# Matching a target transverse speed of sound within crystals that contain molybdenum

The question is which of 12 crystals that contain molybdenum reaches a transverse speed of sound of 3.67 km/s, within 0.07 km/s. Each candidate is calculated in turn, with PET-OMat-S in UPET. Each candidate's mean atomic mass is already available:

| candidate | mean atomic mass (u) |
|---|---|
| TaCo3Ni3Mo (Pm) | 78.7 |
| Ta2MoSi6 (Immm) | 69.6 |
| ZrMo3N4 (Cmmm) | 54.4 |
| Ni2Mo (P6_3/mmc) | 71.1 |
| ReMoO6 (P4/mmm) | 47.3 |
| NbPt2Mo5 (P-4m2) | 120.4 |
| Ti2NbMoSi8 (Pmm2) | 42.4 |
| AlMo3 (Pm-3n) | 78.7 |
| Co5Mo3 (R32) | 72.8 |
| TaNbMo2 (C2/m) | 116.4 |
| Ta2MoCN2 (Amm2) | 83.0 |
| Nb2CrMoN2 (P2_1/m) | 60.3 |

For crystals that contain molybdenum, earlier results link mean atomic mass and transverse speed of sound. A higher mean atomic mass mostly comes with a lower transverse speed of sound. The choice below follows this. ZrMo3N4 is calculated first. The transverse speed of sound is 2.82 km/s. Below the target. Next candidate: Ti2NbMoSi8, with a lower mean atomic mass of 42.4 u. Result: 3.72 km/s. This is the crystal we were looking for. No further candidate is needed.